For ZrCdBr2O2 (P4mm), which pressure gives a lattice parameter a of 3.64 Å? Within 0.01 Å is close enough. Calculations with r2SCAN+rVV10 in the unnamed plane-wave code will tell. The available settings are 0, 1, 2 and 4 GPa. No others can be run.

A first calculation at 0 GPa gives 3.68 Å. The result so far is too high. Physics gives a guide here: pressure usually shortens the lattice parameters. Following it, we choose 1 GPa and obtain 3.67 Å.

From the last two runs, a linear estimate gives roughly 4.0 GPa. The closest setting we can use is 4 GPa. There the value is 3.64 Å. That is close enough to 3.64 Å. The search stops after three runs.